Which biaxial strain in the (001) plane yields the wanted volume per atom in VAlSe4 (I-4)

At what biaxial strain in the (001) plane does the volume per atom of VAlSe4 (I-4) reach 25.5 Å³, within 0.1 Å³? Calculations with PBEsol in GPAW 26.7.0 answer this. Runs are possible only at -2.4, -1.2, 0, +1.2 and +2.4 %.

The first setting tried is 0 %. It yields 25.1 Å³. The value so far is too low. Since stretching a crystal usually gives it more volume, the next setting is +2.4 %. It gives 25.9 Å³. A straight line through the last two results points to +1.2 %. The nearest setting we can use is +1.2 %. It gives 25.5 Å³. This is within the tolerance. The search ends.